Using GPAW 26.7.0 with PBEsol, we calculate the electron affinity of one candidate at a time until one of the 10 films that contain sulfur comes within 0.1 eV of 5.3 eV. The crystal structures were relaxed beforehand with a different method, PBE.

For each candidate, the band gap is known from previous calculations. We list these values first.

```
candidate,crystal structure,film,band gap (eV)
ZrGeSO3(001),–,"11 Å, S at the surface",1.0
PbS(001),rock salt,15.1 Å,0.7
BeCd2Se2S(010),Imm2,12.3 Å,1.3
Cd3SeS2(11-20),P3m1,8.5 Å,1.5
PtS(101),P4_2/mmc,18.3 Å,0.2
Zn2Cd3S5(010),Cm,8.1 Å,1.8
Zn3TeSeS(11-20),P3m1,6.1 Å,1.9
Cd3Hg3Te2S4(11-20),–,"7 Å, S at the surface",0.6
TiSnS4(110),Imma,10.2 Å,0.8
ZnCdSeS(11-20),P3m1,4.1 Å,2.5
```

Earlier results for films that contain sulfur show that those with a larger band gap mostly have a smaller electron affinity. We use this to guide the choice.

The search starts at BeCd2Se2S(010), and the electron affinity we obtain is 4.2 eV.

The result is below the target, so the next candidate should have a smaller band gap. We take PtS(101), whose band gap is 0.2 eV, and get 5.2 eV.

That is within the tolerance, so this crystal is the one we wanted.